Calculations with optB88-vdW, performed in SIESTA 5.4.2, are used to determine the biaxial strain in the (0001) plane at which GaIn3Te2S2 (P3m1) attains a density of 4.988 g/cm³, to within 0.007 g/cm³. The set of settings at which calculations were possible is limited to -0.75, 0, +0.75 and +1.5 %.

The starting point is +1.5 %, for which the calculation returns 4.845 g/cm³. At this stage the result is too low. It is known that stretching a crystal usually lowers its density, and the search therefore moves to 0 %. This setting gives 4.935 g/cm³. A straight line through the last two results reaches the target at about -0.88 %. The nearest available setting is -0.75 %, which gives 4.985 g/cm³. The target is thus reached within the tolerance, and the search ends here.